## Which of the crystals of space group R3m reaches a wanted elastic constant C44

Using EAM in LAMMPS, I calculate the elastic constant C44 of 11 crystals of space group R3m one at a time until one gives 48.0 GPa within 1.0 GPa.

From earlier calculations, I already have the volume per atom for every candidate:

| candidate | volume per atom (Å³) |
|---|---|
| Fe2CoPd | 12.5 |
| Al2CuAg2 | 16.0 |
| NiCu2Ag | 13.3 |
| Al2Cu2Ag | 15.0 |
| Co2Cu2Pt | 12.1 |
| Fe4CoNiPt2 | 11.7 |
| Ni4PdPt2 | 12.8 |
| Al3NiAg | 15.7 |
| Co3Ni4Pd8Pt | 13.4 |
| CoNi2Pt2 | 12.4 |
| Co2NiCu2 | 11.4 |

I chose candidates with this in mind: among crystals of space group R3m, earlier results show that the elastic constant C44 is mostly lower where the volume per atom is larger. I start with Fe4CoNiPt2, whose elastic constant C44 comes out at 62.6 GPa. That is too high, so I take a crystal with a larger volume per atom next: Co3Ni4Pd8Pt, with 13.4 Å³. It gives 51.1 GPa. Too high, so next comes Al2Cu2Ag with a larger volume per atom of 15.0 Å³, giving 31.2 GPa. I am ending the search without a match. From the results so far and the rule that guided the search, the crystal I want should have a volume per atom between 13.4 Å³ and 15.0 Å³, but none of the untried candidates falls in that range. The closest result was that of Co3Ni4Pd8Pt, at 51.1 GPa.